Band gap of MnO2 (P4_2nm) as a function of strain along [110] under uniaxial stress

At which strain along [110] under uniaxial stress does the band gap of MnO2 (P4_2nm) reach 3.06 eV, within 0.01 eV? We answer this with PBE0 calculations in the unnamed code. The calculations use structures previously relaxed with r2SCAN. The accessible settings are restricted to -0.5, 0, +0.5 and +1 %.

Starting at 0 % gives 3.04 eV. The result lies below the target. To find the direction, we calculate at +0.5 % and obtain 3.01 eV.

A linear estimate from the last two runs points to about -0.33 %. We run the nearest setting, -0.5 %, and obtain 3.06 eV. This is within tolerance, and the search ends.

All runs described above are listed below in the order performed.

| strain (%) | band gap (eV) |
|---|---|
| 0 | 3.04 |
| 0.5 | 3.01 |
| -0.5 | 3.06 |